## Screening crystals of three elements for a target transverse speed of sound

The task is to find, among 12 crystals of three elements, a crystal with a transverse speed of sound of 3.17 km/s. The tolerance is 0.10 km/s. The calculations use PBE in CP2K, one candidate at a time.

We already have the mean nearest-neighbour distance of each candidate from earlier calculations. The values are as follows.

```
candidate	structure	mean nearest-neighbour distance (Å)
YPtSb	half-Heusler	2.87
Al2CuRh	P2/m	2.60
ZrGeO4	I-4m2	1.96
AuPS4	I-4	2.13
Li2BrCl	P4/mmm	2.67
NiRuGe2	P2_1	2.45
Si2N2O	Imm2	1.68
CoRuSi2	P4/mmm	2.46
Nb3V3As2	R32	2.54
AlB2N3	I-4m2	1.66
Ta2CS	R-3m	2.30
LiSbS2	R-3m	2.74
```

Earlier results for crystals of three elements show a pattern. Those with a larger mean nearest-neighbour distance mostly have a lower transverse speed of sound. This guides our choice among them. The first crystal tried is AlB2N3. The result is 8.12 km/s. This result is too high. A crystal with a larger mean nearest-neighbour distance is tried next. That is YPtSb, with a mean nearest-neighbour distance of 2.87 Å. It gives 2.30 km/s. A linear estimate from the last two results points to a mean nearest-neighbour distance of about 2.69 Å. The closest remaining candidate is Li2BrCl, with 2.67 Å. Its result is 2.66 km/s. A straight line through the last two results puts the target at a mean nearest-neighbour distance of about 2.39 Å. Among the remaining candidates, NiRuGe2 comes nearest, at 2.45 Å. It gives 2.66 km/s. The result is too low. The search moves to a smaller mean nearest-neighbour distance. The next candidate is Ta2CS, at 2.30 Å. It yields 2.81 km/s. Drawing a straight line through the two latest results gives a mean nearest-neighbour distance of about 1.94 Å. The nearest candidate left is ZrGeO4, with a mean nearest-neighbour distance of 1.96 Å. Its result is 3.23 km/s. This value is close enough to 3.17 km/s. The search is complete after six runs.